The aim of this search is to find the share of Se replaced by Te at which the lattice parameter b of ZrSnSe2S2 (single layer) reaches 6.8725 Å, within 0.0200 Å. Each run is a MACE-MPA-0 calculation in MACE. Runs are available only at the following settings: 0, 25, 50, 75 and 100 %.

A first run is made at 100 %. It gives 7.1171 Å. Because the first run was made at an extreme setting and came out too high, every remaining choice lies on one side of it. The workflow therefore moves to 75 %, and this run returns 6.9890 Å. The last two results define a straight line that reaches the target at about 52 %. Since the closest setting available is 50 %, the next run uses it and gives 6.8592 Å. This value matches 6.8725 Å within the tolerance, which ends the search.

The runs discussed so far appear below, listed in the order in which they were made.

| share replaced (%) | b (Å) |
|---|---|
| 100 | 7.1171 |
| 75 | 6.9890 |
| 50 | 6.8592 |